The study seeks the thickness of a film with (11-20) faces at which Mg2PBr (R3m) has an ionisation energy of 6.215 eV, within 0.010 eV. We run PBE0@PBE in GPAW 26.7.0 to find it. A relaxation with PBE precedes these calculations and fixes the structures. Runs are available at 4.2, 8.5, 12.7 and 16.9 Å and at no other setting.

Our first run uses 8.5 Å and returns 6.109 eV.

This is too low, and one run does not show which way to go, so we try 4.2 Å next. It gives 6.214 eV.

The value is close enough to the target, so the search concludes after two runs.